Which of 13 films that contain gallium has an ionisation energy of 5.108 eV, within 0.060 eV? The ionisation energy is calculated with PBEsol in Quantum ESPRESSO, one candidate at a time. Earlier calculations give the band gap of each candidate:

```
candidate            crystal structure                    film  band gap (eV)
GaAuO3(010)                         Cc                   6.3 Å           1.53
Al5Ga3In2N10(11-20)                  –  8 Å, In at the surface           1.37
Ga2In3Sb2As3(11-20)                R3m                   6.5 Å           0.20
Al2GaN3(100)                    Cmc2_1                   4.7 Å           1.82
LaGaO3(11-20)                     R-3c                   8.3 Å           2.76
Al2GaP3(100)                     I-4m2                   3.9 Å           2.10
AlGa2Sb3(010)                     Imm2                  19.5 Å           0.47
Ga3AsP2(100)                    Cmc2_1                  17.5 Å           1.18
AlGaAsN(11-20)                     R3m                   5.3 Å           0.51
Ga2In3P5(100)                       C2                   9.0 Å           1.04
Ga2AsP(001)                       C2/m                   6.7 Å           0.57
GaAs(11-20)                   wurtzite                   8.0 Å           1.36
Ga2InP3(100)                     I-4m2                   5.9 Å           0.24
```

The choice is guided by earlier results for films that contain gallium: where the band gap is larger, the ionisation energy is mostly higher too. Starting with Al2GaN3(100) gives 5.505 eV. Too high. Turning to a smaller band gap, the next candidate is GaAs(11-20) (1.36 eV), which gives 5.203 eV. Linear estimate: a band gap near 1.22 eV. The closest remaining candidate is Ga3AsP2(100) at 1.18 eV, which yields 5.119 eV. With a result matching 5.108 eV, this crystal is the one looked for. It took three runs.